### The effective hole mass of crystals of two elements and the search for a set value

The task: find, among 9 crystals of two elements, one with an effective hole mass of 0.89 mₑ, to within 0.02 mₑ. Each candidate is calculated separately with PBE+D3(BJ) in the unnamed plane-wave code. Here is the band gap for each candidate, taken from earlier calculations.

| candidate | structure | band gap (eV) |
|---|---|---|
| AuBr | P4_2/ncm | 1.52 |
| V2O5 | P2_1/m | 1.52 |
| MoSe2 | R3m | 0.74 |
| CaCl2 | R-3m | 5.18 |
| WSe3 | P4/ncc | 0.32 |
| In2Se3 | Pnma | 0.81 |
| SnO | Pmn2_1 | 1.30 |
| AlS | P6_3mc | 1.40 |
| HfS2 | CdI2 type | 0.85 |

We use a trend from earlier results. In crystals of two elements, the effective hole mass is mostly larger when the band gap is larger.

First candidate: HfS2. Result: 0.65 mₑ. Below the target. Next candidate: SnO, with a larger band gap of 1.30 eV. Result: 0.89 mₑ. This crystal meets the target of 0.89 mₑ. The search ends after two runs.